## Finding the biaxial strain in the (001) plane at which NbCr2 (cubic Laves) reaches a target mean nearest-neighbour distance

For NbCr2 (cubic Laves), I determine with PBE calculations in GPAW the biaxial strain in the (001) plane at which the mean nearest-neighbour distance comes to 2.5803 Å within 0.0020 Å. The settings available to me were 0, +1, +2 and +3 %, and I have no results in between.

I start at +3 % and obtain 2.5631 Å. I began at an extreme of the setting range and obtained a value below the target. That left settings on one side only, and I continued with +2 %, which yielded 2.5734 Å.

The last two runs, joined by a straight line, put the target at roughly +1.3 %. At +1 %, the nearest available setting, I find 2.5843 Å. Neither +1 % nor +2 % reaches 2.5803 Å within the tolerance, although these neighbouring settings enclose it. I therefore report +1 %, whose result of 2.5843 Å is the closest. From a linear interpolation between the two results, the target would be met at about +1.4 %.